Tuning the minimum direct gap of PtTe2 (single layer) by strain along a shortest lattice vector under uniaxial stress

Using Quantum ESPRESSO with PBE, we search for the strain along a shortest lattice vector under uniaxial stress giving PtTe2 (single layer) a minimum direct gap of 0.90 eV, within 0.01 eV. Only the settings 0, +0.75, +1.5 and +2.25 % are available for runs.

We start at 0 % and obtain 1.02 eV. Since the opening run used a limiting setting and its value was too high, only one side is left to try. Running +1.5 % next gives 0.94 eV.

Next, a linear estimate: about +2.25 %. The nearest available setting is +2.25 %, and it gives 0.90 eV. Since this falls within the tolerance, no further run is needed.